## ZrSiTe (P4/nmm): setting the volume per atom by changing the biaxial strain in the (100) plane

This search looks for the biaxial strain in the (100) plane at which the volume per atom of ZrSiTe (P4/nmm) comes to 19.92 Å³, within 0.02 Å³. Each run uses LDA in GPAW. Only the values -0.5, 0, +0.5 and +1 % can be sampled in the calculations.

A first run at 0 % yields 20.04 Å³.
The value so far is too high. We know that stretching a crystal usually gives it more volume. The next run therefore used -0.5 %. It gave 19.92 Å³.
This result lies close enough to the target of 19.92 Å³. The search stops after two runs.